# Searching crystals of the CdI2 type for a target minimum optical phonon frequency

Task: find which of 11 crystals of the CdI2 type has a minimum optical phonon frequency of 91.70 cm⁻¹ within 2.00 cm⁻¹, calculating the minimum optical phonon frequency with PBE in VASP 6.6.1 for one candidate at a time.

The table lists the mean nearest-neighbour distance of every candidate, as known from earlier calculations.

```
candidate  mean nearest-neighbour distance (Å)
Ag2F                                     2.502
PdPt2                                    2.790
Al2Si                                    2.752
CoCu2                                    2.518
Co2Cu                                    2.449
Al2Ge                                    2.841
Al2Sn                                    2.911
Co2Rh                                    2.506
NiRu2                                    2.620
Co2Ir                                    2.511
V2B                                      2.104
```

For crystals of the CdI2 type, earlier results link a larger mean nearest-neighbour distance mostly to a lower minimum optical phonon frequency. The next candidate is picked accordingly.

V2B comes first and yields 232.07 cm⁻¹.

Too high. Next is Al2Si, whose mean nearest-neighbour distance is larger (2.752 Å). Result: 112.07 cm⁻¹.

The last two results, joined by a straight line, point to a mean nearest-neighbour distance near 2.862 Å. Al2Ge, at 2.841 Å, comes nearest and gives 65.99 cm⁻¹.

Linear estimate from the last two results: mean nearest-neighbour distance about 2.791 Å. Closest remaining: PdPt2 at 2.790 Å, result 66.55 cm⁻¹.

No remaining candidate lies in the required mean nearest-neighbour distance window of 2.752 Å to 2.790 Å, which follows from the results and the rule that guided the search. The search therefore stops here, after four runs. Closest was Al2Si, at 112.07 cm⁻¹.